Which of 11 crystals of two elements has an elastic constant C44 of 147.1 GPa, within 4.0 GPa? To answer this, the elastic constant C44 of one candidate after another is calculated with PET-OMAD-S in UPET.

The mean nearest-neighbour distance of each candidate is already known from earlier calculations and is listed in the table below.

| candidate | structure | mean nearest-neighbour distance (Å) |
|---|---|---|
| RuSi | P2_13 | 2.376 |
| SiSn7 | P3m1 | 2.735 |
| LiAu3 | Cu3Au type | 2.815 |
| Mg3Bi2 | Pn-3m | 2.929 |
| NbAl5 | P6_322 | 2.789 |
| Ta2Nb | CdI2 type | 2.802 |
| Rh2O3 | R-3c | 2.021 |
| TiAs | rock salt | 2.561 |
| LiCl | rock salt | 2.532 |
| PbS | rock salt | 2.953 |
| Ca2As | I4/mmm | 2.978 |

Earlier results for crystals of two elements show that those with a larger mean nearest-neighbour distance mostly have a lower elastic constant C44. This trend guides the choice of the next candidate.

The search starts with SiSn7. Its calculated elastic constant C44 is 16.5 GPa. Since the last result is too low, Rh2O3 is chosen next for its smaller mean nearest-neighbour distance of 2.021 Å. The calculation gives 146.9 GPa. This crystal meets the requirement, and the search is complete after two runs.